Sought: a crystal among 17 crystals that contain zinc whose minimum direct gap is 0.9 eV, within 0.1 eV. The minimum direct gap is obtained with PBEsol in Quantum ESPRESSO, for one candidate at a time.

The formation energy of each candidate, known from earlier calculations, is listed in the following table.

| candidate | structure | formation energy (eV/atom) |
|---|---|---|
| CaZnCd2F8 | Immm | -2.60 |
| Mg3ZnSe4 | P4/mmm | -1.04 |
| Mg4ZnO5 | I4/m | -2.51 |
| MgZn3O4 | Amm2 | -1.75 |
| CaZn5O6 | P3m1 | -1.66 |
| ZnGeAs2 | I-42d | -0.12 |
| Zn6Te3Se2S | P3m1 | -0.50 |
| ZnCdTe2 | P3m1 | -0.36 |
| NaZnF3 | cubic perovskite | -2.43 |
| MgZnPF | P-6m2 | -1.32 |
| Zn2Ga3InO8 | R-3m | -1.78 |
| ZnPbSe2 | P6_3mc | -0.43 |
| Mg3ZnS4 | C2/m | -1.25 |
| NaZnP | P4/nmm | -0.40 |
| ZnCd3Te4 | P3m1 | -0.35 |
| ZnCdSi4O10 | Amm2 | -2.28 |
| Zn4SiSnO8 | C2/m | -1.77 |

Earlier results for crystals that contain zinc show that those with a higher formation energy mostly have a smaller minimum direct gap. This was used to guide the choice of candidates.

The calculation for the first candidate, Zn4SiSnO8, yields 1.4 eV. The last value lies above the target. Moving to a higher formation energy, CaZn5O6 (-1.66 eV/atom) is calculated, and 0.8 eV is obtained. The target of 0.9 eV is matched within the tolerance by this crystal, and the search was closed after two runs.